Using rigid-ion Morse in LAMMPS, we determined the pressure required for the lattice parameter c of MgZn4O5 (I-4m2) to equal 22.404 Å within 0.020 Å. Runs are available at 0, 2.5, 5 and 7.5 GPa and at no other settings.

The first run was performed at 0 GPa and gave 22.735 Å.

The current result was too high, and given that pressure usually shortens the lattice parameters, the appropriate next setting was 5 GPa. This run returned 22.498 Å.

The last two results, joined by a straight line, point to about 7.0 GPa. A calculation at the nearest available setting, 7.5 GPa, gave 22.393 Å.

The result is within the tolerance, and no further runs were needed. In total the search took three runs.